Take W (bcc). Which pressure gives it a bulk modulus of 343.2 GPa, to within 2.0 GPa? We'll find out by running PBEsol in VASP. The choices are 0, 2, 4 and 8 GPa. Those are the only settings we can run.

Start with 0 GPa. It comes out at 327.0 GPa.

Too low at the extreme setting. So we can drop that end and look only the other way. 4 GPa is next. The result is 343.7 GPa.

That is close enough to 343.2 GPa. The search is done after two runs.